**Search for the biaxial strain in the (11-20) plane at which Rb5CuSe3 (P-62m) reaches a target band gap**

Runs with r2SCAN in the unnamed code determine at which biaxial strain in the (11-20) plane the band gap of Rb5CuSe3 (P-62m) comes to 0.607 eV, within 0.006 eV. Calculations can be run at 0, +1, +2 and +3 % only.

Starting at 0 % gives 0.644 eV.

Run one, at the limit of the range, gave too high a value, which leaves the settings on one side. Of these, +2 % is next and yields 0.572 eV.

The last two runs, joined by a straight line, put the target at about +1.0 %. The run at +1 %, nearest available, gives 0.609 eV.

This is within the tolerance. The search is complete after three runs.